At which pressure does the band gap of YGaIn2N4 (Pm) reach 0.72 eV, within 0.01 eV? To answer this, calculations with LDA in VASP are run at several settings. Before these calculations, the crystal structures had been relaxed with a different method, namely r2SCAN. For this question we are restricted to runs at 0, 1.5, 3 and 6 GPa.

The search opens with a run at 3 GPa, and the result is 0.67 eV. So far the value is below the target. To learn which way to go, we make a second run at 0 GPa, and it returns 0.62 eV.

A straight line through the last two runs reaches the target at about 6.0 GPa. The nearest available setting is 6 GPa, and there the result is 0.73 eV. That is within the tolerance around the target of 0.72 eV, which brings the search to an end.

The runs described above are gathered in the table that follows, arranged in the order in which they were performed.

| pressure (GPa) | band gap (eV) |
|---|---|
| 3 | 0.67 |
| 0 | 0.62 |
| 6 | 0.73 |